To find, among 11 crystals that contain boron, the one with a minimum direct gap of 0.404 eV, within 0.100 eV, I calculated the candidates one by one using PBE in VASP 6.6.1. The table below lists the volume per atom of each candidate, taken from earlier calculations.

```
candidate  structure  volume per atom (Å³)
YAlB2N4           Pm                  10.6
BAs         wurtzite                  13.9
YScBN3          C2/m                  11.1
B5SbAs2P2      I-4m2                  13.9
AlB3N4           R3m                   7.1
AlBAs2           R3m                  18.7
Sc2InBN4          Cm                  14.4
Sc3Al2BN6       P3m1                  11.9
Sc3BN4          Amm2                  11.3
MgZrB2O6         R-3                  10.2
AlB3N4         P-43m                   7.1
```

The choice was guided by earlier results for crystals that contain boron, where those with a larger volume per atom mostly have a smaller minimum direct gap.

My first choice was Sc3BN4, and its minimum direct gap turned out to be 0.586 eV. Being too high, the result pointed to a crystal with a larger volume per atom. That was Sc3Al2BN6, at 11.9 Å³, with a result of 2.699 eV. Against expectation, the value for Sc3Al2BN6 drifted away from the target, a sign that the volume per atom is not all that matters. I went on searching. To bring the value down, the next candidate needed a larger volume per atom, so I took AlBAs2 (18.7 Å³), which gave 0.442 eV. That matches 0.404 eV, so this crystal is the one the search was after.